Which strain along [110] under uniaxial stress gives BiFeO3 (P4mm) a band gap of 2.839 eV within 0.009 eV? Calculations with HSE06 in VASP 6.6.1 answer this. The geometries come from a prior relaxation with r2SCAN+rVV10. No settings other than -1.2, 0, +1.2 and +2.4 % can be run.

The first run, at 0 %, gives 2.979 eV. With the value too high and only one point so far, the next calculation is placed at -1.2 %, which yields 3.013 eV. That step moved away from the target. On the other side, +1.2 % gives 2.918 eV. By a linear estimate, the target lies at about +3.2 %. The next run uses +2.4 %, the nearest available, and gives 2.835 eV. This is within the tolerance, so the search ends after four runs.